Sought is the crystal among 11 crystals that contain aluminium with an effective electron mass of 0.16 mₑ, within 0.01 mₑ. The effective electron mass is calculated one candidate at a time with PBE in CP2K 2026.2. The table below lists the band gap of every candidate, as obtained in earlier calculations.

```
candidate,structure,band gap (eV)
AlGa3InN5,Imm2,1.123
YAlSi2O7,C2,4.789
AlInCdO4,R3m,0.869
Li3AlGa2O6,C2/m,4.072
AlGa4InN6,Cm,1.519
AlFeAs2O6,R3m,1.028
Al8As7P,Pm,1.421
Al4InSb5,R3m,0.639
YSc2Al2InN6,P1,2.434
Sc2Al2InN5,R-3m,0.892
Lu2YAl3O9,Cmmm,3.008
```

In choosing among the candidates, use is made of the observation that, for crystals that contain aluminium, a larger band gap mostly goes with a larger effective electron mass.

An effective electron mass of 0.48 mₑ is obtained for YAlSi2O7, the first candidate. The result is too high. Li3AlGa2O6, whose band gap is smaller at 4.072 eV, follows and gives 0.43 mₑ. This is too high, so a crystal with a smaller band gap is taken next: Lu2YAl3O9, with 3.008 eV. It gives 0.46 mₑ. The result for Lu2YAl3O9 moved away from the target, against the rule of thumb, so the band gap is not all that counts. The search is continued. Since the value is too high, AlGa4InN6 is calculated next for its smaller band gap of 1.519 eV. The result is 0.16 mₑ. The crystal sought is thus identified after four runs.